The task in this entry is to find, among 11 carbon-doped crystals, one whose maximum gap near the Fermi level is 0.79 eV within 0.08 eV. Each candidate is calculated separately with r2SCAN in GPAW 26.7.0. The change in volume per atom of each candidate is known from earlier calculations and is listed below.

| candidate | crystal structure | defect | change in volume (%) |
|---|---|---|---|
| GaAs | wurtzite | C-doped, cell of 36 atoms | -3.220 |
| AlAs | zinc blende | C-doped, cell of 32 atoms | -3.989 |
| SiGe | wurtzite | C-doped, cell of 48 atoms | -2.810 |
| Si5Ge2 | Imm2 | C-doped, cell of 28 atoms | -4.785 |
| Al5GaAs6 | Pmm2 | C-doped, cell of 24 atoms | -5.064 |
| Si3Ge3N8 | R3 | C-doped, cell of 28 atoms | 1.205 |
| B2PN | P-4m2 | C-doped, cell of 32 atoms | -4.027 |
| BN | wurtzite | C-doped, cell of 36 atoms | 0.857 |
| Ge3N4 | I-43d | C-doped, cell of 28 atoms | 1.088 |
| Si3N4 | I-43d | C-doped, cell of 28 atoms | 1.218 |
| Si2GeN4 | P2_1/m | C-doped, cell of 28 atoms | 1.339 |

The choice is guided by a trend seen earlier for carbon-doped crystals. Where the change in volume per atom is larger, the maximum gap near the Fermi level is mostly larger as well.

Beginning with C-doped AlAs, I get 1.63 eV. Since the result lies above the target, I choose a candidate with a smaller change in volume per atom. It is C-doped Si5Ge2 (-4.785 %), and the result is 0.22 eV. From the last two results, a straight line points to a change in volume per atom of about -4.463 %. I take C-doped B2PN, whose change in volume per atom of -4.027 % is the closest remaining, and get 0.84 eV. With 0.84 eV, C-doped B2PN meets the target of 0.79 eV. The search took three runs.